**Matching a desired shear modulus within a set of crystals of space group P2/m**

To find a crystal among 14 crystals of space group P2/m whose shear modulus is 61.29 GPa, within 3.00 GPa, we run MACE-MPA-0 calculations in MACE for one candidate at a time. The table below lists the mean nearest-neighbour distance of each candidate, taken from earlier calculations.

| candidate | mean nearest-neighbour distance (Å) |
|---|---|
| HfWTe2Se2 | 2.66 |
| Al5Hg | 2.82 |
| Hf2TiWN4 | 2.19 |
| ZnGaFe6 | 2.50 |
| ZrTa2NbN4 | 2.22 |
| GaInAg2O4 | 2.08 |
| TiNb3O8 | 2.02 |
| Fe3WSb4 | 2.61 |
| AlCu5 | 2.55 |
| NaLiV2Se4 | 2.66 |
| ZnFe6Ge | 2.49 |
| ZrHfNb2O8 | 2.19 |
| MgZn4CdO6 | 2.16 |
| TiTa3O8 | 1.99 |

In earlier results for crystals of space group P2/m, the mean nearest-neighbour distance and the shear modulus mostly move in opposite directions, those with a larger mean nearest-neighbour distance having a lower shear modulus. We follow this trend in choosing.

For NaLiV2Se4, the first candidate, the result is 18.56 GPa.

Being below the target, this points to a smaller mean nearest-neighbour distance, so we try ZrTa2NbN4 at 2.22 Å. It yields 58.89 GPa.

The result agrees with 61.29 GPa within the tolerance, so this is the crystal that was sought.